This entry searches 14 crystals of space group R3m for one with a formation energy of -1.69 eV/atom, allowing 0.10 eV/atom. I calculate candidates in turn with PBEsol, using VASP. For all candidates the mean atomic mass is known in advance:

```json
[
  {"candidate": "VMnPb3O8", "mean atomic mass (u)": 65.8},
  {"candidate": "CsRb7O4", "mean atomic mass (u)": 66.3},
  {"candidate": "V2GeSn", "mean atomic mass (u)": 73.3},
  {"candidate": "Al2NiCu2", "mean atomic mass (u)": 47.9},
  {"candidate": "Zn2BeS3", "mean atomic mass (u)": 39.3},
  {"candidate": "TaCu3Te3Se", "mean atomic mass (u)": 104.2},
  {"candidate": "Cu2PtRh", "mean atomic mass (u)": 106.3},
  {"candidate": "NbCrSiC", "mean atomic mass (u)": 46.2},
  {"candidate": "AgNO3", "mean atomic mass (u)": 34.0},
  {"candidate": "LuAlO3", "mean atomic mass (u)": 50.0},
  {"candidate": "ZnGa4As4S", "mean atomic mass (u)": 67.6},
  {"candidate": "AlFeAs2O6", "mean atomic mass (u)": 32.9},
  {"candidate": "AlCoPt2", "mean atomic mass (u)": 119.0},
  {"candidate": "MgAl2O4", "mean atomic mass (u)": 20.3}
]
```

The choice is guided by earlier results for crystals of space group R3m. In these, crystals with a higher mean atomic mass mostly also have a higher formation energy.

First candidate: Zn2BeS3, with a formation energy of -0.87 eV/atom.

The result is above the target. I turn to a crystal with a lower mean atomic mass, MgAl2O4 (20.3 u), which gives -3.04 eV/atom.

A straight line through the last two results puts the target at a mean atomic mass of about 32.1 u. Of those left, AlFeAs2O6 comes nearest (32.9 u). It gives -1.63 eV/atom.

With this, the crystal that meets the target of -1.69 eV/atom is found, and the search ends.